Going through crystals of space group P-4m2 that contain phosphorus to match a maximum zone-centre phonon frequency without LO shift

Here we have 9 crystals of space group P-4m2 that contain phosphorus, and we want the one whose maximum zone-centre phonon frequency without LO shift is 264.2 cm⁻¹, give or take 6.0 cm⁻¹. The maximum zone-centre phonon frequency without LO shift of each candidate gets calculated with SevenNet-0 in SevenNet 0.13.0, one after the other.

We can write down the bulk modulus for each candidate, since earlier calculations already give it:

```
candidate    bulk modulus (GPa)
CuPTe2                    39.24
Al6AsP5                   84.55
Cu2PF                     94.92
Al2Ga4Sb3P3               57.29
InBP2                     77.49
In2SbP                    41.41
In6AsP5                   55.98
Ga2AsP                    68.07
GaInP2                    65.61
```

Because earlier results for crystals of space group P-4m2 that contain phosphorus show a higher bulk modulus mostly paired with a higher maximum zone-centre phonon frequency without LO shift, the bulk modulus guides which candidate to try. Starting with Al6AsP5, we get a maximum zone-centre phonon frequency without LO shift of 418.2 cm⁻¹. That is too high, so a crystal with a lower bulk modulus comes next: Al2Ga4Sb3P3, with a bulk modulus of 57.29 GPa. It gives 362.0 cm⁻¹. The value is too high. A crystal with a lower bulk modulus is taken next, CuPTe2 (39.24 GPa), and gives 251.2 cm⁻¹. A straight line through the last two results puts the target at a bulk modulus of about 41.36 GPa. Of the candidates left, In2SbP is nearest, at 41.41 GPa, and gives 260.4 cm⁻¹. This is the crystal that meets 264.2 cm⁻¹, and we stop.